## In search of the right biaxial strain in the (001) plane: the strain normal to the plane of InAg (Pm)

At which biaxial strain in the (001) plane does the strain normal to the plane of InAg (Pm) reach 2.099 %, within 0.200 %? Calculations with r2SCAN in VASP are used to answer this question. Within this study, a crystal can be computed at -1.6, -0.8, +0.8 and +1.6 % only.

Starting at +0.8 % gives a value of -1.126 %. It is well established that a crystal that is stretched in a plane usually gets thinner across it. As the current result was too low, the setting -0.8 % was the sensible next choice, and it returned 1.099 %. A straight line through the previous two results meets the target at approximately -1.52 %. Running at the nearest available setting, -1.6 %, gives 2.205 %. The search is complete after three runs: at -1.6 % the value is 2.205 %, within the tolerance.

All runs mentioned in the preceding account appear in the table below, listed in the order in which they were performed.

```
strain (%)  normal strain (%)
0.8                    -1.126
-0.8                    1.099
-1.6                    2.205
```